We want the pressure that brings the bulk modulus of Re (hcp) to 409.54 GPa, to within 2.00 GPa. Calculations with PBEsol in VASP 6.6.1 are used to find it. In this workflow the setting can take the values 0, 2, 4 and 8 GPa and nothing in between.

Our first setting is 0 GPa. The result is 401.30 GPa. With the first result too low and the first setting already at the edge of the range, there is only one direction left to search. Running 2 GPa next gives 410.19 GPa. That is close enough to 409.54 GPa to fall within the tolerance, and the search stops after two runs.